Finding the biaxial strain in the (0001) plane that gives AlN (wurtzite) a target density

This search asks at which biaxial strain in the (0001) plane the density of AlN (wurtzite) reaches 3.292 g/cm³, within 0.006 g/cm³. MEAM calculations in LAMMPS answer it. A run is possible at -2, -1, 0, +1 and +2 %, and at no setting in between or beyond.

The search begins at 0 %, which gives 3.260 g/cm³. Because the value is too low and stretching a crystal usually lowers its density, the search chooses −2 % next. That run returns 3.329 g/cm³.

From a linear estimate through the last two points, the target lies near −0.9 %. We take −1 %, the nearest setting, and get 3.294 g/cm³. At −1 %, with 3.294 g/cm³, the search reaches its target of 3.292 g/cm³. It takes three runs.